The biaxial strain in the (001) plane at which MgZnO2 (Cm) attains a volume per atom of 11.63 Å³, within 0.02 Å³, is sought through calculations with PET-MAD-S 1.6+D3(BJ) in UPET. Values exist only at -3, -2, -1 and 0 %, with no intermediate settings.

Run one, at -1 %, gives 11.57 Å³.

It is known that stretching a crystal usually gives it more volume. As the value obtained so far is too low, 0 % is chosen next and yields 11.68 Å³.

No available setting reaches the target of 11.63 Å³. The neighbouring settings -1 % and 0 % give results on either side of it, but neither lies within the tolerance. The closest is 0 %, with 11.68 Å³, and a straight line between the two results reaches the target at about -0.5 %.